Strain along [111] under uniaxial stress as a control on the uniaxial stress of SrTiO3 (cubic perovskite)

Goal: a uniaxial stress of 7.3 GPa for SrTiO3 (cubic perovskite), within 0.7 GPa, by choice of strain along [111] under uniaxial stress. The runs are done with SevenNet-l3i5 in SevenNet. Only the settings -3, -1.5, +1.5 and +3 % are available for runs.

The search begins at +1.5 %, with a result of 3.6 GPa. It is known that more stretching needs more tensile stress. The value so far is too low, so the next run uses +3 %, with a result of 7.1 GPa. The value is close enough to the target, so the search ends after two runs.